**Biaxial strain in the (0001) plane and the minimum direct gap of Sc2GaInO6 (P-3m1)**

We seek the biaxial strain in the (0001) plane at which Sc2GaInO6 (P-3m1) has a minimum direct gap of 2.273 eV, within 0.030 eV. The answer comes from PBEsol calculations in SIESTA. The available settings are -2, -1, 0, +1 and +2 %. No others can be used.

The first run, at 0 %, gives 2.099 eV. The value is too low. A single run gives no direction, so we try -1 %. The result is 2.254 eV. The value falls within the tolerance. The search took two runs in all.